### Screening crystals of space group P1 by Young's modulus

We searched 12 crystals of space group P1 for a Young's modulus of 114.76 GPa within 5.00 GPa, running PBEsol in the unnamed plane-wave code on one candidate at a time. The table below lists the mean nearest-neighbour distance of each candidate from earlier calculations.

| candidate | mean nearest-neighbour distance (Å) |
|---|---|
| Ga2CuAgTe2SeS | 2.4070 |
| AlTlCu2SeS3 | 2.3210 |
| AlGaCu2SeS3 | 2.2843 |
| AlInCu2SeS3 | 2.3110 |
| Cd2SiGeAs3P | 2.3812 |
| Mg4SiGeSn2N8 | 1.9283 |
| Mg4Si2GeSnN8 | 1.8689 |
| Al3Sb5As4P4 | 2.5020 |
| LaYSiGeO7 | 1.7958 |
| TaV3O10 | 1.7409 |
| TaNbV2O10 | 1.7725 |
| Si3GeSnC | 2.0416 |

For crystals of space group P1, a larger mean nearest-neighbour distance had mostly come with a lower Young's modulus in earlier results, so the search followed that trend.

The Young's modulus of Cd2SiGeAs3P, the first candidate, was 83.53 GPa.

To bring the value up, we picked AlGaCu2SeS3, with a smaller mean nearest-neighbour distance of 2.2843 Å, and obtained 92.82 GPa.

The linear estimate pointed to a mean nearest-neighbour distance of about 2.0555 Å. Among the remaining candidates, Si3GeSnC was nearest with 2.0416 Å, and it gave 156.01 GPa.

The results from three runs and the search rule narrowed the mean nearest-neighbour distance of the wanted crystal to between 2.0416 Å and 2.2843 Å. No untried candidate fell inside those bounds, so the search ended without a find. The closest value obtained was 92.82 GPa, for AlGaCu2SeS3.